This search runs through 10 crystals that contain molybdenum, one calculation at a time, until one has a basal-plane phonon-limited resistivity at 300 K of 19.43 μΩ cm, within 0.80 μΩ cm. All calculations use PBEsol in the unnamed code. Here is the Drude plasma energy for each candidate, as found in earlier calculations.

| candidate | structure | Drude plasma energy (eV) |
|---|---|---|
| TaWMoP3 | R3 | 4.96 |
| TiMoSi4 | P4/mmm | 4.39 |
| VMoC | I-4m2 | 3.72 |
| MoN | WC type | 7.79 |
| W3Mo | P4/mmm | 7.70 |
| TaMo2CN2 | P3m1 | 4.03 |
| Ti2RuMo | P4/mmm | 6.75 |
| Ta2VMoC2 | P3m1 | 4.08 |
| TaNbMoP3 | P3m1 | 3.49 |
| WMo | P4/nmm | 7.62 |

Among crystals that contain molybdenum, a higher Drude plasma energy has mostly gone together with a lower basal-plane phonon-limited resistivity at 300 K in earlier results, and the search makes use of this.

For W3Mo, tried first, the basal-plane phonon-limited resistivity at 300 K is 5.36 μΩ cm. To bring the value up toward the target, we take TaWMoP3, with a lower Drude plasma energy of 4.96 eV. Its result is 19.38 μΩ cm. The target of 19.43 μΩ cm has now been reached closely enough, and this crystal ends the search after two runs.